# Setting the maximum atomic spin moment of CoCu (WC type) by thickness of a film with (11-20) faces

At which thickness of a film with (11-20) faces does the maximum atomic spin moment of CoCu (WC type) reach 1.884 μB, within 0.004 μB? optB86b-vdW calculations in VASP are used to find out. Lattice parameters and atomic positions were fixed at the values from a PBE relaxation. Runs are available only at 3.7, 5, 6.2 and 7.5 Å.

A first calculation at 6.2 Å yields 1.822 μB.

Since the result lies below the target and the direction of change is not yet known, a second run follows at 5 Å: 1.841 μB.

The change was in the right direction but too small. Going further, to 3.7 Å, gives 1.883 μB.

This is within the tolerance, and the search ends.